Strain along [100] under uniaxial stress as a means of setting the transverse strain of Al2Cu (I4/mmm)

For Al2Cu (I4/mmm), the strain along [100] under uniaxial stress is sought that yields a transverse strain of 0.28 %, with a tolerance of 0.06 %. Answers are obtained from PET-MAD-S 1.6 calculations carried out with UPET 0.3.1. Calculations could be carried out only at -2, -1, +1 and +2 %.

We begin at +1 %, which gives -0.31 %.

The current value is too low. As a crystal that is stretched in one direction usually shrinks across it, the appropriate next setting is -1 %, for which the calculation returned 0.31 %. This falls within the tolerance, and the search is accordingly concluded.